Among 9 crystals that contain lanthanum, I look for one whose elastic constant C44 is 121.70 GPa within 2.00 GPa. Each candidate gets its own MACE-MPA-0 calculation in MACE.

From earlier calculations I already have the formation energy for every candidate:

| candidate | formation energy (eV/atom) |
|---|---|
| LaAl2Ga5O12 (R3) | -2.41 |
| La2Cu2Ag (P4/mbm) | -0.22 |
| LaLuAl2O6 (P-3m1) | -3.33 |
| Ca2LaRuO6 (R-3) | -2.52 |
| LaBiTeO2 (I4mm) | -2.08 |
| Ba2La2CuO6 (I4/mmm) | -2.63 |
| LaYH2O2 (P4/nmm) | -2.36 |
| NaLaZr2O6 (P4/mmm) | -3.25 |
| La2CuSi (P4/mmm) | -0.34 |

For crystals that contain lanthanum, earlier results link a higher formation energy to a lower value of elastic constant C44 in most cases. I pick candidates with this in mind.

1. My first run is for Ba2La2CuO6, and the result is 37.66 GPa.
2. Too low, so I move to a lower formation energy and pick LaLuAl2O6 (-3.33 eV/atom). The result is 120.33 GPa.

This crystal meets the target, and I end the search.